Search among crystals that contain tin for a target density

Among 11 crystals that contain tin, one with a density of 11.183 g/cm³ (tolerance 0.200 g/cm³) is sought. Candidates are calculated one by one using PET-OMat-S in UPET.

Candidates and their known mean atomic masses:

| candidate | structure | mean atomic mass (u) |
|---|---|---|
| SnPS3 | P2_1/c | 49 |
| Cu3Au3Sn2 | P-6m2 | 127 |
| CoAgSn2 | P-3m1 | 101 |
| Ni3Sn3Sb | Cm | 93 |
| NbNi4Sn | F-43m | 74 |
| GeSn2 | P-3m1 | 103 |
| Sn3SeS2 | Immm | 83 |
| Ag2SnPbSe4 | I-4 | 107 |
| Sn2TeS | P4/mmm | 99 |
| Cu2AuSn | Amm2 | 111 |
| CdSn3S4 | Pm-3m | 75 |

For crystals that contain tin, earlier results link a higher mean atomic mass to a mostly higher density. The next candidate is chosen on that basis.

The first candidate is NbNi4Sn. Its density comes out as 9.290 g/cm³.

The value falls short of the target. Next is Ni3Sn3Sb, which has a higher mean atomic mass (93 u). Result: 8.483 g/cm³.

Ni3Sn3Sb deviates from the expected trend: its value moved away from the target. Mean atomic mass alone does not determine the outcome. Continuing. Since the result is below target, Ag2SnPbSe4 is chosen for its higher mean atomic mass of 107 u. It gives 5.670 g/cm³.

The result for Ag2SnPbSe4 moved away from the target, against the rule of thumb. Mean atomic mass is therefore not the only factor. The search continues. Since the result is below target, Cu3Au3Sn2 is chosen for its higher mean atomic mass of 127 u. It gives 12.099 g/cm³.

This is too high, so a crystal with a lower mean atomic mass is next: Cu2AuSn, with 111 u. It gives 11.165 g/cm³.

The value agrees with 11.183 g/cm³ within tolerance, which identifies this crystal as the one being searched for.